To determine at which biaxial strain in the (0001) plane the strain normal to the plane of ZrTiPb2O6 (R3m) comes to 0.77 % (within 0.07 %), we performed a series of MACE-MPA-0+D3(BJ) calculations with MACE 0.3.16. Runs can be carried out only at -1, -0.5, +0.5 and +1 %, with no intermediate settings.

The search starts at +1 % with a result of −0.71 %. So far the value is too low. It is known that a crystal that is stretched in a plane usually gets thinner across it, and the search therefore continues with +0.5 %, for which we obtain −0.36 %. A straight line through the last two runs reaches the target at about −1.11 %. The nearest available setting is −1 %, which gives 0.75 %. This agrees with the target of 0.77 % within the tolerance, and the search therefore ends here.